**Search over strain along [0001] under uniaxial stress for a target volume per atom in Li2TaNbO6 (R3)**

At which strain along [0001] under uniaxial stress does the volume per atom of Li2TaNbO6 (R3) come to 10.28 Å³, within 0.01 Å³? We answer this with calculations using LDA in SIESTA 5.4.2. We restrict the calculations to the settings 0, +1.2, +2.4 and +3.6 %, since the setup admits no others.

We begin with a run at 0 %. It gives 10.21 Å³. The current value is too low. Since stretching a crystal usually gives it more volume, the search moves to +2.4 %, which gives 10.31 Å³.

A linear estimate from the last two runs places the target near +1.7 %. We run at +1.2 %, the closest setting available, and obtain 10.26 Å³. Between the adjacent settings +1.2 % and +2.4 % the result passes the target of 10.28 Å³, but neither value is close enough. The best available is +1.2 %, which gives 10.26 Å³. A linear estimate puts the target at about +1.7 %.